We search 15 crystals that contain caesium for a minimum direct gap of 2.802 eV, within 0.200 eV, calculating one candidate at a time with LDA in Quantum ESPRESSO 7.5. The geometries were taken from an earlier relaxation with PBEsol. Each candidate's mean atomic mass is known beforehand and is given here.

| candidate | structure | mean atomic mass (u) |
|---|---|---|
| CsSbO2 | C2/c | 71.67 |
| Cs6CuAuO2 | P-6m2 | 109.00 |
| CsSb2Se4 | P-1 | 98.90 |
| Cs2Te3 | Cmc2_1 | 129.72 |
| Cs2TiAg2Te4 | P4_2/mcm | 115.54 |
| Cs2NaYCl6 | Fm-3m | 59.04 |
| Cs2O | R-3m | 93.94 |
| Cs2HgCl4 | P2_1 | 86.89 |
| CsHClF | Ima2 | 47.09 |
| Cs2Se3 | Cmc2_1 | 100.55 |
| CsReN2F2 | C2/c | 64.19 |
| Cs2SrV4O12 | P4/mmm | 39.43 |
| CsAgH2 | R-3m | 60.70 |
| CsRbHfI6 | F-43m | 128.70 |
| Cs3Sb2Cl9 | P321 | 68.66 |

Earlier results for crystals that contain caesium show that those with a higher mean atomic mass mostly have a smaller minimum direct gap. This trend guides the choice of candidates. The first candidate is Cs2NaYCl6, with a minimum direct gap of 4.930 eV. The result exceeds the target. The next candidate therefore has a higher mean atomic mass: Cs2Se3 (100.55 u), which gives 0.798 eV. From a straight line through the two latest results, the target corresponds to a mean atomic mass of roughly 80.42 u. Among the remaining crystals, Cs2HgCl4 (86.89 u) is closest. Its result is 2.744 eV. This crystal meets the target of 2.802 eV within the tolerance, and the search stops.